### Tuning the lattice parameter a of SiGe (zinc blende) by pressure

For SiGe (zinc blende), at which pressure does the lattice parameter a come to 5.428 Å within 0.006 Å? This is settled by Tersoff calculations in LAMMPS. Only 0, 1.5, 3, 4.5 and 6 GPa are on offer as run settings.

Starting at 0 GPa, the result is 5.542 Å.

Current result too high. Physically, pressure usually shortens the lattice parameters. That points towards 3 GPa, which returns 5.482 Å.

By a linear estimate the target sits at about 5.7 GPa, so the next run is at the nearest available setting, 6 GPa. Result: 5.430 Å.

That is within the tolerance of the target, so the search stops here after three runs.

Table of runs below, listed in the order they were carried out.

| pressure (GPa) | a (Å) |
|---|---|
| 0 | 5.542 |
| 3 | 5.482 |
| 6 | 5.430 |